Search among 12 crystals of three elements for an elastic constant C11 of 164.4 GPa, within 7.0 GPa. Each elastic constant C11 is calculated separately, with PET-OMAD-S in UPET. Earlier calculations give the volume per atom of each candidate:

| candidate | structure | volume per atom (Å³) |
|---|---|---|
| Y3InC | Pm-3m | 23.0 |
| LiAlS2 | R3m | 19.4 |
| SrCu2Se2 | I4/mmm | 19.4 |
| Al3Cu2Ir | P4/mmm | 13.1 |
| AlWN | P4/nmm | 12.1 |
| Li3NbTe4 | P-43m | 34.1 |
| LiMg2Pt | Heusler | 16.1 |
| Ba2CaN2 | I4/mmm | 25.2 |
| CuAuSn2 | R3 | 20.4 |
| ScAsO4 | I4_1/amd | 11.7 |
| CaRu4Sn6 | I-42m | 20.8 |
| HgZnTe2 | P6_3mc | 31.2 |

Earlier results for crystals of three elements show a trend. Those with a larger volume per atom mostly have a lower elastic constant C11. This guides the choice.

Start with ScAsO4. Result: 240.8 GPa. Too high. Next comes a crystal with a larger volume per atom, LiMg2Pt (16.1 Å³). Result: 95.5 GPa. Draw a straight line through the last two results. The target falls at a volume per atom of roughly 14.0 Å³. Next: Al3Cu2Ir, with 13.1 Å³. It gives 170.7 GPa. The tolerance is met, so this is the crystal we wanted.